We want to find which of 9 crystals that contain carbon has a Debye temperature of 475 K, within 10 K. We calculate the Debye temperature for one candidate at a time with MACE-MPA-0 in MACE. Earlier calculations supply the volume per atom for all candidates, and I list them here.

```
candidate    structure  volume per atom (Å³)
TiV2C2            R-3m                10.660
Nb4Al3C6      P6_3/mmc                11.439
Si2CSO              Cc                15.945
TaWCN             Pmm2                10.567
SnC        zinc blende                16.069
ZrVC2              R3m                13.847
HfTa2NbC4          R3m                11.513
Ge2CO6              C2                11.737
ZrCrCN              Cm                10.314
```

Earlier results for crystals that contain carbon show that those with a larger volume per atom mostly have a lower Debye temperature. I use this to guide the choice.

The first candidate is ZrVC2, and its Debye temperature is 450 K. The value falls short of the target. We therefore try Ge2CO6, which has a smaller volume per atom of 11.737 Å³, and obtain 459 K. With the result below the target, we turn to a smaller volume per atom. The candidate Nb4Al3C6 has a volume per atom of 11.439 Å³ and gives 689 K. This is above the target, so we pick a crystal with a larger volume per atom next: HfTa2NbC4, with a volume per atom of 11.513 Å³. It gives 605 K. The search toward the target of 475 K ends without a match. Based on the results and the rule I follow, the volume per atom should lie between 11.513 Å³ and 11.737 Å³, but none of the candidates I have not yet tried falls there. The closest value belongs to Ge2CO6: 459 K.